Among 15 films with (110) faces, one is sought whose surface energy equals 1.443 J/m² within 0.100 J/m². Each candidate is calculated in turn with r2SCAN in VASP 6.6.1.

The table below lists the mean nearest-neighbour distance of each candidate, taken from earlier calculations.

```
candidate         crystal structure    film  mean nearest-neighbour distance (Å)
LiInO2(110)                I4_1/amd   6.1 Å                               1.9377
CrB(110)                   I4_1/amd   6.1 Å                               1.9046
K2O(110)               antifluorite   4.5 Å                               2.5705
TaAlO4(110)                  I4_1md   9.2 Å                               1.8681
BaSe(110)                 rock salt  13.9 Å                               3.2142
LiCdPtSn(110)                 F-43m   4.6 Å                               2.7676
TiNbCu2(110)                   P4mm   6.6 Å                               2.5436
CuAg(110)                    P4/nmm   7.9 Å                               2.5229
MgGeP2(110)                   I-42d   6.1 Å                               2.3268
Cs2PdPt2Se4(110)               Fmmm  11.4 Å                               2.6959
TaNbRu2(110)                 P4/mmm   6.4 Å                               2.6552
Na3Sb(110)                    Fm-3m  10.7 Å                               3.0969
SnO2(110)                    rutile  10.1 Å                               2.0229
CaB6(110)                     Pm-3m   8.8 Å                               1.8493
NaI(110)                  rock salt  11.3 Å                               3.1388
```

Earlier results for films with (110) faces indicate that the mean nearest-neighbour distance and the surface energy mostly move in opposite directions. Candidates with a larger mean nearest-neighbour distance are therefore expected to have a lower surface energy. The first candidate is CaB6(110), whose surface energy comes out as 3.137 J/m². The value exceeds the target. The next choice is Cs2PdPt2Se4(110), which has a larger mean nearest-neighbour distance of 2.6959 Å, and the calculation gives 0.813 J/m². The last two results, joined by a straight line, indicate a mean nearest-neighbour distance of about 2.4664 Å. The next candidate is therefore CuAg(110), whose mean nearest-neighbour distance of 2.5229 Å is closest, and the calculation gives 1.217 J/m². A straight line through the last two results places the target at a mean nearest-neighbour distance of about 2.4261 Å. Of the remaining candidates, MgGeP2(110) comes nearest, with 2.3268 Å, and it gives 0.844 J/m². The value for MgGeP2(110) runs against the expected trend and lies further from the target. Other factors besides the mean nearest-neighbour distance play a part, and the search continues. Since the result is below the target, a crystal with a smaller mean nearest-neighbour distance is chosen next. This is SnO2(110), whose mean nearest-neighbour distance is 2.0229 Å, and its result is 1.401 J/m². That result is within the tolerance, so this is the crystal that was sought.